To identify which of 13 crystals of three elements reaches a volume per atom of 11.6 Å³ within 0.7 Å³, the volume per atom is calculated candidate by candidate with revTPSS as implemented in VASP. The mean atomic mass is already known for each candidate and is listed in the following table.

```
candidate     structure  mean atomic mass (u)
ZrTiO4            P-4m2                  33.8
BePbAs2             R3m                  91.5
Sc3BBi            Pm-3m                  70.9
Ti2CS          P6_3/mmc                  35.0
YNiSb      half-Heusler                  89.8
Ba3PbO            Pm-3m                 127.0
Ge3SnO8            C222                  38.7
Mg2ZnO3           P-3m1                  27.0
Ca2GeO4          I4/mmm                  31.0
CdSiN2             R-3m                  42.1
Pb2SeS           P4/mmm                 131.4
Mo2AlC         P6_3/mmc                  57.7
Zr3AlN             Cmcm                  62.9
```

For crystals of three elements, it is known from earlier results that the volume per atom is mostly larger where the mean atomic mass is higher. This relation served as a guide in the search. The search is begun with Ti2CS, giving 12.4 Å³. The result lies above the target. Accordingly, Ca2GeO4, whose mean atomic mass of 31.0 u is lower, is calculated next and gives 11.8 Å³. This crystal meets the target within the tolerance and is thus the one being looked for.